The aim here is to find the biaxial strain in the (010) plane at which TaNbP2 (Imm2) has a volume per atom of 15.41 Å³, within 0.02 Å³. The calculations use LDA in GPAW 26.7.0. We only have calculations at -1, -0.5, 0, +0.5 and +1 %, so those are the settings to choose from.

A first calculation at 0 % comes out at 15.23 Å³. So far the result is too low. We know that stretching a crystal usually gives it more volume, so the search moves to +0.5 %. That run gives 15.32 Å³.

A straight line through the last two runs reaches the target at about +1.00 %. The nearest available setting is +1 %, which gives 15.40 Å³. That counts as a match for the target, and the search ends here after three runs.